This search looked for a band gap of 3.5 eV, within 0.2 eV, among 11 crystals that contain oxygen. The band gap was computed candidate by candidate with PBE in GPAW. Before these calculations, the structures were relaxed with PBEsol. The mean atomic mass of each candidate was already known and is listed below.

| candidate | structure | mean atomic mass (u) |
|---|---|---|
| Zr2TaRuO8 | Imm2 | 49.4 |
| LiAl4Ag3O8 | C2 | 35.4 |
| La2AlRuO6 | I4/m | 50.2 |
| SnSiO4 | F-43m | 35.1 |
| LuYAl2O6 | P3m1 | 41.4 |
| BiVO4 | P4/nbm | 54.0 |
| SiGe3As4O2 | P1 | 57.8 |
| AlAgO2 | R-3m | 41.7 |
| CaMgC2O6 | R-3 | 18.4 |
| ScAlO3 | R32 | 24.0 |
| TiSiO4 | P321 | 23.3 |

Earlier results for crystals that contain oxygen showed that those with a higher mean atomic mass mostly had a smaller band gap. This trend guided the choice of candidates. For SnSiO4, the first candidate, the result was 2.9 eV. The result lay below the target. The next candidate, TiSiO4, had a lower mean atomic mass (23.3 u) and gave 3.4 eV. This crystal met the target, so the search stopped here.